The question was at which pressure the Fermi velocity of InBSb2 (P3m1) would reach 7.886 ×10⁵ m/s, within 0.200 ×10⁵ m/s, and we answered it with r2SCAN+SOC calculations in the unnamed code. Only the settings 0, 1.5, 3, 4.5 and 6 GPa are admissible for the calculations.

The first run, at 4.5 GPa, gave 5.069 ×10⁵ m/s. Since the result was too low and one run said nothing about the direction, the next run went at 6 GPa. It came out at 8.025 ×10⁵ m/s. That landed within the tolerance, which ended the search.